I looked for the biaxial strain in the (001) plane that brings the mean nearest-neighbour distance of BaSrTi2O6 (P4mm) to 2.104 Å, within 0.004 Å, using PBEsol in Quantum ESPRESSO 7.5 and trying one setting after another. Runs are possible only at -1.5, 0, +1.5 and +3 %, so that is the set of settings to choose from.

The first run, at 0 %, gave 2.079 Å. Since the value was too low and stretching a crystal usually moves its atoms apart, the sensible next step was +1.5 %. It gave 2.102 Å. Since this lies within the tolerance, the search was complete after two runs.